We want to find the pressure at which HfSn3O8 (P2) has a lattice parameter c of 5.1301 Å, give or take 0.0100 Å. To find it, we run PBEsol calculations in VASP 6.6.1. The available settings are limited to 0, 3, 6 and 12 GPa.

Starting at 3 GPa, the result is 5.1964 Å. Our current value is too high, and pressure usually shortens the lattice parameters. The search therefore moves to 12 GPa, which gives 5.0961 Å. The results at 3 GPa and 12 GPa enclose the target, so 6 GPa comes next. It yields 5.1651 Å. Here the search finds no suitable setting. Neighbours 6 GPa and 12 GPa give results on either side of 5.1301 Å, and both are outside the tolerance. The best we can do is 12 GPa, at 5.0961 Å. Interpolating in a straight line between the two results, the target would be reached at about 9.0 GPa.